Target: a density of 5.642 g/cm³ for ZrAl6W (C2/m), within 0.005 g/cm³. The setting varied is biaxial strain in the (001) plane, and each run is carried out with SevenNet-l3i5 in SevenNet. The permitted settings are fixed at -1, 0, +1 and +2 %, and no other values can be requested.

The search begins with a run at 0 %. The result is 5.604 g/cm³.
At this point the result is too low. It is known that stretching a crystal usually lowers its density, so the search moves to -1 %, obtaining 5.639 g/cm³.
With this value inside the tolerance, the workflow finishes.